Here the goal is a film height of 2.82 Å for ZrTiPtS6 (single layer), within 0.01 Å, and the setting to vary is biaxial strain in its plane. All runs use PBE in VASP. As for the grid, it covers 0, +0.75, +1.5 and +3 % and nothing in between, since no other settings could be run.

I began at 0 % and got 2.88 Å. With the first run at the end of the range already too high, the search could only move one way. Running +1.5 % gave 2.82 Å. That meets the target: +1.5 % gives 2.82 Å, after two runs.